For LaRu3Si2 (P6/mmm), we search for the biaxial strain in the (10-10) plane that gives a density of states near the Fermi level of 0.881 states/eV per atom, within 0.005 states/eV per atom, using PBEsol as implemented in VASP 6.6.1. We compute this quantity only at -1, 0, +1 and +2 %.

Starting at 0 %, we obtain a value of 0.918 states/eV per atom. This is too high, and a single run does not show which way to go, so we add a second run at +2 %, which gives 0.984 states/eV per atom. A straight line through the last two runs reaches the target at about -1.1 %. The nearest available setting, -1 %, gives 0.879 states/eV per atom. With this value inside the tolerance around the target of 0.881 states/eV per atom, the search concludes.